Screening of antimony-doped crystals that contain silicon by substitution energy

Target: substitution energy of 0.95 eV, within 0.10 eV, among 12 antimony-doped crystals that contain silicon. Method PBEsol, program unnamed, one candidate per run.

Values of change in volume per atom for the candidates are known from earlier calculations and are given in the following table.

| candidate | crystal structure | defect | change in volume (%) |
|---|---|---|---|
| Ti5Si3 | P6_3/mcm | Sb-doped, cell of 48 atoms | 1.21 |
| Ni4Si3Ge | R3 | Sb-doped, cell of 32 atoms | 2.49 |
| ZnSiP2 | I-42d | Sb-doped, cell of 40 atoms | 1.96 |
| WSiGe | I4mm | Sb-doped, cell of 27 atoms | 2.02 |
| Ir4SiGe3 | R3 | Sb-doped, cell of 32 atoms | 2.39 |
| CdCu2SiS4 | Pmn2_1 | Sb-doped, cell of 32 atoms | 3.39 |
| Si2Sn | Cm | Sb-doped, cell of 36 atoms | -0.03 |
| Hf3Si2 | P4/mbm | Sb-doped, cell of 30 atoms | 1.84 |
| Si3Ge3Sn2 | Cm | Sb-doped, cell of 32 atoms | 1.70 |
| ZnCu2SiS4 | Pmn2_1 | Sb-doped, cell of 32 atoms | 3.29 |
| Si9Ge5 | R3m | Sb-doped, cell of 42 atoms | 0.93 |
| Si4GeSn2C5 | Cm | Sb-doped, cell of 36 atoms | 2.78 |

For antimony-doped crystals that contain silicon, a larger change in volume per atom has mostly been found together with a higher substitution energy in earlier results. The next candidate was selected on this basis. First run, Sb-doped Hf3Si2: substitution energy 1.17 eV. To bring the value down, Sb-doped Ti5Si3 is calculated (change in volume per atom 1.21 %, smaller): 0.93 eV. Sb-doped Ti5Si3 meets the target with 0.93 eV, after two runs.